Out of 8 crystals of space group Pm-3m that contain nitrogen, which one comes to an elastic constant C44 of 29.85 GPa, within 4.00 GPa? We check the candidates one after another with HSE06 in the unnamed plane-wave code. Previous calculations provide a starting point: the formation energy of each candidate, shown here.

```
candidate,formation energy (eV/atom)
HfTi3CN3,-1.6257
Y3ZnN,-0.8993
Y3MgN,-0.7984
Y3CuN,-0.6911
Y3CdN,-0.9743
HfNb3CN3,-1.1358
HfTa3CN3,-1.0832
Zr3HfCN3,-1.6620
```

For crystals of space group Pm-3m that contain nitrogen, earlier results show that formation energy and elastic constant C44 tend to move in opposite directions: a higher formation energy mostly means a lower elastic constant C44. We use this to pick the next candidate.

1. Y3ZnN goes first, and its elastic constant C44 comes out at 66.28 GPa.
2. The value lies above the target. A crystal with a higher formation energy should help, so Y3CuN (-0.6911 eV/atom) is next, giving 29.34 GPa.

So this is the crystal we set out to find, and it took two runs to get there.